# Choosing the pressure that gives Sr2ZrSnO6 (Pmm2) a wanted volume per atom

The task is to find the pressure that gives Sr2ZrSnO6 (Pmm2) a volume per atom of 13.44 Å³. The result may differ from the target by 0.04 Å³. Each run uses PBEsol in VASP 6.6.1. Runs can be carried out at 0, 4, 8 and 12 GPa and at no other settings.

The first setting tried is 0 GPa. The calculation gives 13.79 Å³. At this point the value is too high. The relevant fact is that pressure lowers the volume per atom. This points to 4 GPa as the next setting. The run gives 13.46 Å³. That meets the target of 13.44 Å³. No further runs are needed.